### Tuning the volume per atom of WMo3 (P2/m) by strain along [100] under uniaxial stress

We searched for the strain along [100] under uniaxial stress that brought the volume per atom of WMo3 (P2/m) to 16.14 Å³, to within 0.01 Å³, using PBE calculations in CP2K. Only a fixed set of settings was available for the simulations: 0, +1.5, +3 and +4.5 %.

A first calculation at 0 % yielded 15.96 Å³. The value so far was too low. Since stretching a crystal usually gives it more volume, the next run used +3 %, which gave 16.14 Å³. With that, the target of 16.14 Å³ was met, and the search stopped.